## A search among crystals that contain titanium for a wanted formation energy

Calculations with PBEsol in VASP are used to search 11 crystals that contain titanium. The target is a formation energy of −0.45 eV/atom, with a tolerance of 0.06 eV/atom. One candidate is calculated at a time. The table below gives the volume per atom of each candidate, taken from earlier calculations.

```
candidate      structure  volume per atom (Å³)
TiRu2               Cmmm                14.034
HfTiVN3            P-3m1                 9.727
TiTaNb2Si4          Pmm2                15.309
TiNi              P4/nmm                13.130
TiTaNbN3            Pmm2                10.289
Mg2ZrHfTi2O10         Cm                12.288
Ti6CN5              C2/m                 9.402
CaTiCd4Sb4          P2/m                25.909
ZrTi3Si8              Cm                14.577
TiTa2Ru3           P-3m1                15.051
Ti2NbCN2          I4/mmm                 9.938
```

We draw on earlier results for crystals that contain titanium. In these, a larger volume per atom usually comes with a higher formation energy. The search is guided accordingly. A first calculation, for CaTiCd4Sb4, gives a formation energy of −0.18 eV/atom. The value is too high. A smaller volume per atom is called for, so TiTaNb2Si4 comes next (15.309 Å³). The result is −0.44 eV/atom. With this result the target is met. The search ends here.